Target: a volume per atom of 10.89 Å³ within 0.01 Å³ for HfTa2NbN4 (Cmmm). Variable: pressure. Calculations: PBE, VASP. Given: calculations can be carried out at 0, 1.5, 3, 4.5 and 6 GPa and at no intermediate or further setting.

The first run is at 0 GPa and gives 10.99 Å³. Result so far: too high. Known relation: pressure lowers the volume per atom. Next setting accordingly: 1.5 GPa. Value: 10.94 Å³. By a straight line through the last two points, the target lies at about 3.0 GPa. Next run at 3 GPa, the nearest possible setting, gives 10.89 Å³. This is within the tolerance, and the search ends.

The following table gives every run above, in chronological order.

| pressure (GPa) | volume per atom (Å³) |
|---|---|
| 0 | 10.99 |
| 1.5 | 10.94 |
| 3 | 10.89 |